Which of 12 crystals that contain tellurium has a density of 5.318 g/cm³, within 0.060 g/cm³? The density is calculated with PBE+U in VASP 6.6.1, one candidate at a time. The table below gives the mean atomic mass of each candidate, known in advance.

```
candidate,mean atomic mass (u)
Ti4TeS3 (P-6m2),51.91
Ti4TeO3 (P-6m2),45.88
Zn2TeS (R3m),72.60
MgZnTe2 (P3m1),86.22
Zn2TeSe (P3m1),84.33
Ge2TeS (P4/mmm),76.23
Zn2TeS (P-4m2),72.60
Pb3Te2S (P-3m1),151.48
Sn3Te2S (P-3m1),107.23
Zn5PbTe3Se3 (P3m1),96.15
ZnCdTe2 (P3m1),108.25
CaCuTeO (Pmmm),61.81
```

In crystals that contain tellurium, as earlier results show, the density mostly rises with the mean atomic mass: a higher mean atomic mass goes with a higher density. This guides the search. The search starts with Zn2TeS (P-4m2), which gives 4.972 g/cm³. That is too low, so the next candidate has a higher mean atomic mass: Zn2TeSe, with 84.33 u. It gives 5.347 g/cm³. The result meets the target value 5.318 g/cm³. This crystal is the one sought, found after two runs.